# Finding the strain along [111] under uniaxial stress that gives Lu3ScSb4 (Pm-3m) a wanted uniaxial stress

At which strain along [111] under uniaxial stress does the uniaxial stress of Lu3ScSb4 (Pm-3m) reach 1.70 GPa, within 0.20 GPa? We answer this with PBEsol calculations in VASP. The choice is limited to -3, -1.5, +1.5 and +3 %, the only settings at which runs can be made.

The first run, at -3 %, gives -1.57 GPa. The value is too low. Since more stretching needs more tensile stress, the next setting to try is +1.5 %, which gives 0.53 GPa. Draw a straight line through the last two results: it hits the target near +4.0 %. The nearest setting we can use is +3 %, and it gives 1.68 GPa. This meets the target within the tolerance, and the search ends.